Which of 15 crystals of two elements has a volume per atom of 20.3 Å³, within 1.0 Å³? We calculate the volume per atom one candidate at a time with PBE+SOC in the unnamed code.

The following table gives the known mean atomic mass of each candidate.

\begin{tabular}{lrr}
\hline
candidate & structure & mean atomic mass (u) \\
\hline
RuSi & CsCl type & 64.6 \\
NaIr & CsCl type & 107.6 \\
BAs & zinc blende & 42.9 \\
GaAs & WC type & 72.3 \\
PbTe & CsCl type & 167.4 \\
BaTe & rock salt & 132.5 \\
BaTe & P6\_3/mmc & 132.5 \\
OsSi & CsCl type & 109.2 \\
SrO & zinc blende & 51.8 \\
BaF2 & fluorite & 58.4 \\
CdF2 & fluorite & 50.1 \\
ZnAu & CsCl type & 131.2 \\
GaSb & zinc blende & 95.7 \\
BaB & rock salt & 74.1 \\
RbIr & CsCl type & 138.8 \\
\hline
\end{tabular}

To pick the next candidate, it helps that in earlier results for crystals of two elements, those with a higher mean atomic mass mostly had a larger volume per atom. The search begins with BaTe (rock salt). Its volume per atom is 44.1 Å³. Being too high, this points towards a lower mean atomic mass. The candidate BaF2, with a mean atomic mass of 58.4 u, gives 20.3 Å³. This is the crystal we were looking for, so the search stops here.